## Search among crystals of space group Cm that contain oxygen for a given band gap

I am looking for a crystal among 8 crystals of space group Cm that contain oxygen whose band gap is 2.9 eV, give or take 0.2 eV. Each candidate is calculated separately with TPSS in VASP 6.6.1. The candidates and their mean nearest-neighbour distances, taken from earlier calculations, are listed below.

```json
[
  {"candidate": "Zn3CdHg2O6", "mean nearest-neighbour distance (Å)": 2.06},
  {"candidate": "Y2SiGeO7", "mean nearest-neighbour distance (Å)": 1.79},
  {"candidate": "TaNb2CO2", "mean nearest-neighbour distance (Å)": 2.24},
  {"candidate": "ScAl3O6", "mean nearest-neighbour distance (Å)": 1.82},
  {"candidate": "Ga3InO6", "mean nearest-neighbour distance (Å)": 1.90},
  {"candidate": "ScGa3O6", "mean nearest-neighbour distance (Å)": 1.89},
  {"candidate": "Sc3InO6", "mean nearest-neighbour distance (Å)": 2.06},
  {"candidate": "ScIn3O6", "mean nearest-neighbour distance (Å)": 2.09}
]
```

Earlier results for crystals of space group Cm that contain oxygen show that those with a larger mean nearest-neighbour distance mostly have a smaller band gap. This relation guides the choice among the candidates. I began with ScAl3O6. Its band gap comes out as 4.3 eV. Above the target, so next comes Ga3InO6, whose mean nearest-neighbour distance is larger at 1.90 Å. It gives 1.7 eV. Linear estimate from the last two results: a mean nearest-neighbour distance of about 1.86 Å. Nearest remaining candidate: ScGa3O6, with 1.89 Å. Result: 2.8 eV. That matches the target of 2.9 eV, and the search ends after three runs.